For InCuSe2 (I-42d), the biaxial strain in the (100) plane giving a band gap of 0.48 eV, within 0.01 eV, was sought. The runs used TASK in GPAW. Before these calculations, all structures had been relaxed with PBEsol. Runs were available for 0, +0.8, +1.6 and +2.4 %, and only for these.

Starting at +2.4 %, the calculation returned 0.33 eV.

Next came +0.8 %, which gave 0.42 eV. It was chosen because the first run, made at an extreme setting, had given a value that was too low, leaving settings on one side only.

The straight line through the last two points crossed the target at about −0.27 %. At 0 %, the nearest setting, the result was 0.48 eV.

This was within the tolerance, and the search ended after three runs.